# Selecting from crystals that contain carbon by mean nearest-neighbour distance

One at a time, 14 crystals that contain carbon are calculated with r2SCAN in VASP 6.6.1 until one has a mean nearest-neighbour distance of 2.253 Å, within 0.020 Å. For all candidates the mean atomic mass is known beforehand:

```json
[
  {"candidate": "Si5C7 (Cm)", "mean atomic mass (u)": 18.7},
  {"candidate": "Zr5HfC6 (C2/m)", "mean atomic mass (u)": 58.9},
  {"candidate": "TaVCO (P-6m2)", "mean atomic mass (u)": 65.0},
  {"candidate": "Si7C (Amm2)", "mean atomic mass (u)": 26.1},
  {"candidate": "Hf5CN4 (R-3m)", "mean atomic mass (u)": 96.0},
  {"candidate": "La2C3 (I-43d)", "mean atomic mass (u)": 62.8},
  {"candidate": "B4C (R-3m)", "mean atomic mass (u)": 11.1},
  {"candidate": "Si6GeSn2C3 (Cm)", "mean atomic mass (u)": 42.9},
  {"candidate": "ZrSiSnC (Pmm2)", "mean atomic mass (u)": 62.5},
  {"candidate": "TaNb3CN3 (Pmm2)", "mean atomic mass (u)": 64.2},
  {"candidate": "Ag4BC3 (P-6m2)", "mean atomic mass (u)": 59.8},
  {"candidate": "Ta5NbC6 (C2/m)", "mean atomic mass (u)": 89.1},
  {"candidate": "Cr2Mo2C3 (C2/m)", "mean atomic mass (u)": 47.4},
  {"candidate": "HfTi2MoC4 (C2/m)", "mean atomic mass (u)": 52.3}
]
```

Among crystals that contain carbon, a higher mean atomic mass mostly goes with a larger mean nearest-neighbour distance, according to earlier results. The search uses this. Calculated first, Si6GeSn2C3 gives 2.073 Å. The value is too low, so TaNb3CN3 is tried next for its higher mean atomic mass of 64.2 u. It gives 2.192 Å. A linear estimate from the last two results points to a mean atomic mass of about 75.1 u. The nearest remaining candidate is TaVCO, at 65.0 u, which gives 2.056 Å. Moving to TaVCO took the result away from the target, so the mean atomic mass is only a rough guide. The search goes on. With the value too low, the next choice is Ta5NbC6, which has a higher mean atomic mass of 89.1 u and gives 2.223 Å. By a straight line through the last two points, the target lies at a mean atomic mass near 93.4 u. The closest candidate left, Hf5CN4 at 96.0 u, yields 2.256 Å. That meets the target of 2.253 Å, and the search stops after five runs.